Using PBEsol in GPAW 26.7.0, the ionisation energy is calculated for one candidate after another, in order to find which of 12 films that contain silicon reaches 5.24 eV within 0.10 eV. The geometries used here come from a relaxation carried out beforehand with LDA.

The table below lists the band gap of each candidate, as obtained in earlier calculations.

| candidate | crystal structure | film | band gap (eV) |
|---|---|---|---|
| Si2N2O(010) | Cmc2_1 | 5.5 Å | 2.9 |
| Si15As2N18(0001) | – | 7 Å, As at the surface | 1.2 |
| Si3N4(0001) | – | 7 Å, N at the surface | 1.8 |
| Si2GeC(100) | Pmn2_1 | 6.7 Å | 0.3 |
| Si15Sb2N18(0001) | – | 7 Å, Sb at the surface | 1.5 |
| SiO2(001) | P4_32_12 | 15.5 Å | 3.9 |
| HfSiC2(11-20) | P3m1 | 10.0 Å | 1.3 |
| SiSn(0001) | R-3m | 13.7 Å, H-capped | 0.6 |
| Si2GeN4(010) | P2_1/m | 5.9 Å | 1.7 |
| Si15P2N18(0001) | – | 7 Å, P at the surface | 1.3 |
| SiSe2O6(010) | P2_1/c | 6.5 Å | 2.5 |
| SiS2(110) | I-42d | 13.3 Å | 2.4 |

Since earlier results for films that contain silicon show that a larger band gap mostly accompanies a higher ionisation energy, this relation serves as a guide in choosing among the candidates.

For SiSe2O6(010), the first candidate, the calculation gives 7.01 eV. The result lies above the target. The next choice is therefore Si15As2N18(0001), whose band gap of 1.2 eV is smaller. Its result is 5.17 eV. The search is thus complete: this crystal meets the requirement within the tolerance.